Calculations with vdW-DF-cx in SIESTA 5.4.2 are used to find, among 10 crystals of three elements, a crystal whose Fermi velocity equals 3.335 ×10⁵ m/s to within 0.100 ×10⁵ m/s. Only one candidate is calculated at a time. The structures used here were obtained from a previous relaxation with PBE. For all candidates, the mean atomic mass is available beforehand. The values are listed below.

| candidate | structure | mean atomic mass (u) |
|---|---|---|
| HfVN2 | P-6m2 | 64 |
| ZrHfN2 | P-6m2 | 74 |
| TiCrN2 | P3m1 | 32 |
| VSiGe | I4mm | 51 |
| TaWB2 | R-3m | 97 |
| Al2NiRu | P4/mmm | 53 |
| Ti2AlGa | Pmmm | 48 |
| FeCoB2 | Amm2 | 34 |
| AlCu2Pt | Cmmm | 87 |
| AlCu2Ir | Cmmm | 87 |

For crystals of three elements, a higher mean atomic mass has been found in earlier results to go mostly with a higher Fermi velocity, and the selection was guided accordingly. The search is started with Al2NiRu, which gives 5.293 ×10⁵ m/s. Since the value is too high, the search moves to a lower mean atomic mass. For TiCrN2, with 32 u, 3.371 ×10⁵ m/s is obtained. This crystal is thus the one sought, and no further candidates were calculated. In total, two runs were made.